For AlAgO2 (R-3m), the strain along [0001] under uniaxial stress is sought at which the band gap comes to 3.127 eV, with a tolerance of 0.020 eV. Each run is a GLLB-SC calculation in GPAW. Structural relaxation preceded these calculations and was performed with PBEsol. Calculations are available only at -3.6, -2.4, -1.2 and 0 %.

Beginning at 0 %, the calculation returns 2.669 eV. A value that is too low at the extreme setting of the range leaves only one direction open. The search continued with -2.4 % and obtained 2.968 eV.

From a linear estimate through the last two points, the target lies at about -3.7 %. The next run therefore uses -3.6 % and gives 3.114 eV. With this result inside the tolerance, the search is complete.